### Exercise: adjusting the biaxial strain in the (0001) plane to set the volume per atom of MgMoN2 (P6_3/mmc)

We look for the biaxial strain in the (0001) plane that brings the volume per atom of MgMoN2 (P6_3/mmc) to 9.575 Å³, with a tolerance of 0.020 Å³, using CHGNet 0.3.0+D3(BJ) calculations in the chgnet package. Calculations are possible at -1.5, 0, +1.5 and +3 %, but not at any setting in between.

The first calculation is made at -1.5 % and gives 9.482 Å³. At this stage the value is too low. We know that stretching a crystal usually gives it more volume, so we move to +1.5 % and obtain 9.715 Å³.

A straight line through the last two runs reaches the target at about -0.3 %. The nearest available setting is 0 %, which gives 9.587 Å³. That is within the tolerance, so the search finishes after three runs.